### Reaching a target lattice parameter a for AlGa2BAs4 (Pm) by adjusting the pressure

Here is our question. At which pressure does the lattice parameter a of AlGa2BAs4 (Pm) reach 5.5319 Å, within 0.0060 Å? We answer it with PBE calculations in GPAW. Only the following settings can be chosen for a run: 0, 1.5, 3 and 6 GPa.

At 0 GPa, the first calculation yields 5.5661 Å.

The current value is too high. Here the physics helps, since pressure usually shortens the lattice parameters. The next setting is therefore 3 GPa. It gives 5.5050 Å.

Draw a straight line through the last two runs. It reaches the target at about 1.7 GPa. The nearest available setting is 1.5 GPa, which gives 5.5342 Å.

This value lies within the tolerance. The search ends after three runs.